# Finding the thickness of a hydrogen-capped film with (110) faces at which SiGe (zinc blende) has the desired minimum direct gap

For SiGe (zinc blende), the thickness of a hydrogen-capped film with (110) faces is sought at which the minimum direct gap equals 0.822 eV to within 0.030 eV. The calculations use PBEsol in VASP. Calculations are possible at 5.9, 9.8, 13.7 and 17.6 Å and at no other settings.

At 9.8 Å, the first calculation yields 0.978 eV. The value is too high, but a single run does not indicate the direction. A second run at 5.9 Å gives 1.439 eV. The change moved away from the target. A run on the other side, at 13.7 Å, gives 0.814 eV. The target is 0.822 eV, and this result falls within the tolerance. The search ends after three runs.